Here I determine the biaxial strain in the (10-10) plane at which Si7Ge3Sn4 (R3m) reaches a mean nearest-neighbour distance of 2.489 Å, within 0.002 Å, by calculation with PET-OMAD-S in UPET. Runs are only possible at 0, +1, +2 and +3 %.

My first calculation is at 0 %, and the result is 2.468 Å.

The result is too low. I know that stretching a crystal usually moves its atoms apart, so the next setting is +2 %. It gives 2.489 Å.

With this I have met the target of 2.489 Å after two runs.